Our goal is a longitudinal speed of sound of 4.6 km/s, within 0.1 km/s, among 11 crystals that contain tellurium. We compute the longitudinal speed of sound of one candidate after another with PET-MAD-S 1.6 in UPET 0.3.1. Below we list the mean atomic mass of the candidates, known beforehand.

| candidate | mean atomic mass (u) |
|---|---|
| Hg5TeS4 (I-4m2) | 125.88 |
| ZnHgTeS (R3m) | 106.41 |
| ZnHg2Te3 (Cc) | 141.56 |
| Zn4TeSeS2 (Amm2) | 66.53 |
| Mg4TeSe2S (I-42m) | 51.85 |
| MgZnCd2Te4 (P-4m2) | 103.11 |
| In2Ag2TeS3 (C2) | 83.64 |
| SnPb5TeSe5 (P3m1) | 139.76 |
| CdHg2SnTe4 (Pmmm) | 142.84 |
| Sn8Pb2Te5Se5 (Cm) | 119.85 |
| MgCu2PbTe4 (I-4) | 108.62 |

Earlier results on crystals that contain tellurium point to a trend: where the mean atomic mass is higher, the longitudinal speed of sound is mostly lower. This trend guides the choice.

1. For MgZnCd2Te4, our first candidate, the longitudinal speed of sound is 3.4 km/s.
2. That is too low, so we turn to a crystal with a lower mean atomic mass: Mg4TeSe2S, with 51.85 u. It gives 4.7 km/s.

This is the crystal we are looking for, so the search stops here.